**Which share of Pt replaced by Li gives AgAu2Pt3 (C2) the wanted density of states near the Fermi level**

The density of states near the Fermi level of AgAu2Pt3 (C2) was to be brought to 0.713 states/eV per atom, within 0.007 states/eV per atom, by choosing the share of Pt replaced by Li. Each run used r2SCAN in VASP 6.6.1. Runs were possible only at 0, 5.56, 8.33 and 16.67 %.

A first calculation at 16.67 % returned 0.569 states/eV per atom. The search opened at an extreme setting. The value there was under the target, so the next run moved inward to 8.33 %, which yielded 0.660 states/eV per atom. A linear estimate from the last two runs put the target near 3.5 %. The run at 5.56 %, the closest setting available, gave 0.685 states/eV per atom. A straight line through the last two runs reached the target at about 2.5 %. The nearest available setting, 0 %, gave 0.715 states/eV per atom. That met the target of 0.713 states/eV per atom within the tolerance, which closed the search.